**Finding the biaxial strain in the (0001) plane that gives NaBiH6 (R-3) the wanted in-plane stress**

Calculations with GPAW 26.7.0 at the PBE level are employed to determine the biaxial strain in the (0001) plane at which the in-plane stress of NaBiH6 (R-3) equals 0.11 GPa within 0.01 GPa. In practice this question can only be addressed at -1.5, -0.75, +0.75 and +1.5 %, since these are the only settings at which runs are possible.

At -0.75 %, the initial calculation yields -0.05 GPa.

The result so far was too low, and since more stretching needs more tensile stress, the next run used +0.75 %, which gave 0.06 GPa.

The last two results, joined by a straight line, point to a setting of about +1.43 %. The nearest one, +1.5 %, gives 0.11 GPa.

Since this meets the target of 0.11 GPa within the tolerance, the search ended here, having required three runs in all.